At which biaxial strain in the (001) plane does the mean nearest-neighbour distance of AlGa2InSb4 (Pmm2) come to 2.672 Å, within 0.001 Å? Calculations with PBEsol in VASP are used to answer this. The available settings were limited to -2.4, -1.6, -0.8 and 0 %.

Starting at 0 %, the calculation gives 2.680 Å.

The value so far is too high. Since stretching a crystal usually moves its atoms apart, the next setting is -0.8 %, which gives 2.672 Å. This is within the tolerance, and the search ends after two runs.